**Determination of the biaxial strain in the (001) plane yielding a specified in-plane stress for Ag3Sn (Pmmn)**

An in-plane stress of −3.269 GPa, within 0.300 GPa, was sought for Ag3Sn (Pmmn) by varying the biaxial strain in the (001) plane. All runs were performed with SCAN+rVV10 in VASP 6.6.1. The settings available for the runs are limited to -2, -1, +1 and +2 %.

The first run, at −1 %, gave −1.490 GPa.

The result up to this point was too high. This, together with the fact that more stretching needs more tensile stress, led to −2 % being calculated next, and −3.162 GPa was obtained.

The value agrees with the target of −3.269 GPa within the tolerance, and the search was therefore stopped after two runs.